This entry tracks the search for the pressure that brings the volume per atom of MgPbSeS (R3m) to 24.9 Å³, within 0.2 Å³, using PBE calculations in Quantum ESPRESSO. Runs exist for 0, 2, 4 and 6 GPa and for no other settings.

Starting at 2 GPa, we get 26.9 Å³. The value so far is too high. Since pressure lowers the volume per atom, the next setting to try is 4 GPa, which gives 25.8 Å³.

The last two points, joined by a straight line, hit the target at about 5.6 GPa. At 6 GPa, the nearest setting on offer, the result is 25.0 Å³. This lands within the tolerance around the target of 24.9 Å³, so no further runs are needed.